## Screening crystals that contain germanium by minimum direct gap

The task is to find, among 9 crystals that contain germanium, a crystal with a minimum direct gap of 1.1 eV, to within 0.1 eV. Each candidate is calculated separately with PBEsol in GPAW 26.7.0 with local orbitals. These results rest on structures relaxed with HSE06, which is another method than the one used here.

The mean atomic mass of every candidate is known beforehand and is shown below.

| candidate | structure | mean atomic mass (u) |
|---|---|---|
| SiGeN2O | Cc | 29 |
| MgGeP2 | I-42d | 40 |
| GeSe2 | I-42d | 77 |
| SiGe6O8 | F-43m | 39 |
| Ge4Te3Se | Pm | 94 |
| ZnGeP2 | I-42d | 50 |
| Sc2GeTe4 | I-4m2 | 96 |
| MgGe2SeS2 | I4/mmm | 52 |
| Ge4Te3Se | Cm | 94 |

For crystals that contain germanium, earlier results suggest a pattern. Where the mean atomic mass is higher, the minimum direct gap is mostly smaller. We let this guide the search.

1. We start the search with MgGe2SeS2 and obtain 0.5 eV.
2. That is too low, so next we pick a crystal with a lower mean atomic mass: SiGe6O8, at 39 u. It gives 2.6 eV.
3. From the last two points, a straight line gives a mean atomic mass of about 48 u for the target. We pick ZnGeP2, whose mean atomic mass of 50 u is nearest, and obtain 1.3 eV.

In all, three runs were made, and none produced the crystal we were after. The rule that steered the search, read together with these results, places the wanted mean atomic mass between 50 u and 52 u. No untried candidate has a value there. The closest was ZnGeP2, at 1.3 eV.